Selecting one of the crystals of space group R-3m by its effective electron mass

Which of 10 crystals of space group R-3m reaches an effective electron mass of 0.37 mₑ, within 0.02 mₑ? To answer this, I computed the effective electron mass of one candidate at a time with r2SCAN in VASP.

Table 1 lists the band gap of each candidate, taken from earlier calculations.

```
candidate   band gap (eV)
NaTlO2               1.05
ScAgO2               2.52
B6Sb                 2.27
InAgO2               0.70
Y4InN5               1.12
Zn3CdO4              0.87
CsBiTe2              1.32
Mg3ZnSi2O8           4.55
LiHF2                9.24
Sr3As2O8             4.90
```

The choice of candidates was guided by earlier results for crystals of space group R-3m, in which a larger band gap was mostly accompanied by a larger effective electron mass. The first candidate was LiHF2, for which I obtained an effective electron mass of 0.76 mₑ. The result lies above the target, which calls for a smaller band gap. I took ScAgO2, at 2.52 eV, and its calculation gave 0.59 mₑ. The value exceeds the target. I therefore chose a candidate with a smaller band gap, namely InAgO2 (0.70 eV), and obtained 0.31 mₑ. A linear estimate from the last two results places the target near a band gap of 1.09 eV. The nearest remaining candidate is Y4InN5, with 1.12 eV, which gave 0.36 mₑ. This matches the target of 0.37 mₑ within the tolerance, so the search ended here after four runs.